In this section, the strain along [001] under uniaxial stress was sought at which the volume per atom of Sb4S4I3Br (Pm) reached 28.151 Å³ to within 0.010 Å³. The runs were made with PBE+D3(BJ) in VASP 6.6.1. Only the settings -0.5, 0, +0.5 and +1 % were open to calculation.

Starting at +1 %, the calculation gave 28.341 Å³.

Because stretching a crystal usually gives it more volume, and the value up to this point was too high, +0.5 % was taken as the next setting. It yielded 28.264 Å³.

A straight line through the last two runs reached the target at about -0.23 %. The nearest available setting was 0 %, which gave 28.186 Å³.

The previous step had fallen short of the target while going in the right direction, so -0.5 % was taken next. It gave 28.112 Å³.

No setting met the tolerance. The target of 28.151 Å³ fell between the results for the adjacent settings -0.5 % and 0 %, of which 0 % came closer with 28.186 Å³. Linear interpolation placed the target at about -0.24 %.

The complete record of runs, in the order in which they were made, is given in the following table.

```
strain (%)  volume per atom (Å³)
1                         28.341
0.5                       28.264
0                         28.186
-0.5                      28.112
```